## Which of the crystals with the zinc-blende structure has the wanted bulk modulus

Here I look among 13 crystals with the zinc-blende structure for one with a bulk modulus of 135 GPa within 8 GPa, calculating each candidate in turn with PBE in VASP 6.6.1. For each candidate I already know the mean nearest-neighbour distance from earlier calculations:

```
candidate	mean nearest-neighbour distance (Å)
GePb	2.790
HgO	2.299
BN	1.570
TlSe	2.921
AlN	1.906
BP	1.969
InN	2.187
NaI	3.099
BAs	2.086
HgS	2.599
BSb	2.286
NbN	2.062
MgO	1.995
```

Among crystals with the zinc-blende structure, a larger mean nearest-neighbour distance has mostly gone with a lower bulk modulus in earlier results, and this guides my choice.

My first choice is HgS, which gives 50 GPa.

Since that falls short, I pick BSb, with the smaller mean nearest-neighbour distance of 2.286 Å. Its result is 98 GPa.

A straight line through the last two results puts the target at a mean nearest-neighbour distance of about 2.045 Å. Of the crystals left, NbN comes nearest (2.062 Å), and it gives 228 GPa.

Linear estimate: a mean nearest-neighbour distance of about 2.222 Å. Among the remaining crystals InN is closest, with 2.187 Å, and I find 121 GPa.

The straight line through the last two results crosses the target at a mean nearest-neighbour distance of about 2.171 Å. I therefore calculate BAs (2.086 Å), which gives 132 GPa.

This crystal meets the requirement, and the search ends.